The task: find the biaxial strain in the (10-10) plane at which TiVO3 (R3c) has a strain normal to the plane of -2.1 %, give or take 0.2 %. Each trial is an r2SCAN calculation run in VASP 6.6.1. Keep in mind that results can be obtained for -2, -1, +1 and +2 % only, so those are the settings we can check.

Run one is at -2 % and yields 2.1 %. With the result too high, we use a piece of physics: a crystal that is stretched in a plane usually gets thinner across it. That puts the next setting at -1 %, and the calculation gives 1.0 %. Drawing a straight line through the last two points, we expect the target near +1.8 %. We run the closest setting, +2 %, and get -2.0 %. This meets the target of -2.1 % within the tolerance, which took three runs in all.